Task: find the strain along [010] under uniaxial stress at which the density of SiGeSn2O8 (Cmmm) reaches 6.085 g/cm³, within 0.006 g/cm³. Calculations use SevenNet-l3i5+D3(BJ) in SevenNet. The run grid is fixed at -0.75, 0, +0.75 and +1.5 %. Points between these settings cannot be run.

We begin at +0.75 % and get 6.122 g/cm³. The last result was too high. The next step follows because stretching a crystal usually lowers its density. It is +1.5 %, which gives 6.083 g/cm³. This falls within the tolerance, and the search is done. An exact 6.085 g/cm³ would fall near +1.462 %, interpolated between runs.